A screen of crystals with the antifluorite structure for a given density

This record asks which of 16 crystals with the antifluorite structure has a density of 13.4 g/cm³, to within 0.4 g/cm³. The density is calculated for one candidate at a time with PBE in VASP. Known values of mean atomic mass for all candidates:

```
candidate  mean atomic mass (u)
Ga2Cd                        84
In2Pt                       142
Al2Pt                        83
Cu2W                        104
Ba2Al                       101
Ta2Tl                       189
Si2Sn                        58
Ga2S                         57
Mg2Si                        26
H2Se                         27
Na2Sb                        56
Sr2V                         75
Hf2H                        119
Mo2Te                       106
Ti2Co                        52
Ga2Pt                       112
```

Among crystals with the antifluorite structure, a higher mean atomic mass has mostly gone with a higher density in earlier results. The search used this as a guide. A first calculation for In2Pt returns 10.4 g/cm³. With the result too low, the next choice is Ta2Tl, which has a higher mean atomic mass (189 u). The calculation gives 13.7 g/cm³. This crystal is therefore the one sought, and the search ends here.